**Biaxial strain in the (100) plane needed for a chosen mean nearest-neighbour distance in AlGa3In2N6 (Cm)**

For AlGa3In2N6 (Cm), we look for the biaxial strain in the (100) plane that brings the mean nearest-neighbour distance to 1.9628 Å, to within 0.0008 Å, using MACE-MPA-0 calculations in MACE. For this, the options are -1.5, -0.75, 0, +0.75 and +1.5 %, with nothing outside that list.

We start at +0.75 %, which gives 1.9674 Å.

So far the result is too high, and stretching a crystal usually moves its atoms apart. That points to 0 %, and the run there gives 1.9633 Å. This result is within tolerance, and the search is done.